This report tracks a search among 13 crystals of space group Cmmm for a volume per atom of 10.225 Å³ within 0.200 Å³, using CHGNet 0.3.0 in the chgnet package, one candidate per run.

The mean atomic mass is available for all candidates:

```
candidate  mean atomic mass (u)
TiW                       115.9
HfVO4                      48.9
Hf3SnO8                    65.2
HfTi2NbO8                  41.3
NbInS4                     56.0
HfSnO4                     60.2
TiGeO4                     30.7
HfSiO4                     45.1
HfTi2MoO8                  41.5
HfTi3O8                    37.5
AlW                       105.4
HfTi2TaO8                  48.6
HfTi2VO8                   37.8
```

Earlier results show that for crystals of space group Cmmm the mean atomic mass and the volume per atom mostly rise together: a higher mean atomic mass, a larger volume per atom. The choice follows this rule.

1. The first candidate is TiW, with a volume per atom of 16.183 Å³.
2. Above target. The next candidate, HfSnO4, has a lower mean atomic mass of 60.2 u and gives 12.678 Å³.
3. This is too high, so next is a crystal with a lower mean atomic mass: HfTi2NbO8, with 41.3 u. It gives 11.624 Å³.
4. Too high. We move to a lower mean atomic mass and take TiGeO4 (30.7 u), which gives 10.199 Å³.

With the target, 10.225 Å³, met, this is the crystal sought. The search ends after four runs.